The share of N replaced by C at which ZrHfN2 (P-6m2) attains a density of 9.667 g/cm³, within 0.050 g/cm³, is sought through calculations with PET-MAD-S 1.6 in UPET 0.3.1. The runs are restricted to 0, 16.7, 66.7, 83.3 and 100 %.

The first run, at 66.7 %, gives 9.828 g/cm³. To learn which way lowers the value, which is too high, a second run at 16.7 % follows, with 10.337 g/cm³.

By a straight line through the two latest runs, the target lies at about 83 %, so 83.3 % is next, giving 9.680 g/cm³. The result matches the target of 9.667 g/cm³ within the tolerance, so the search ends after three runs.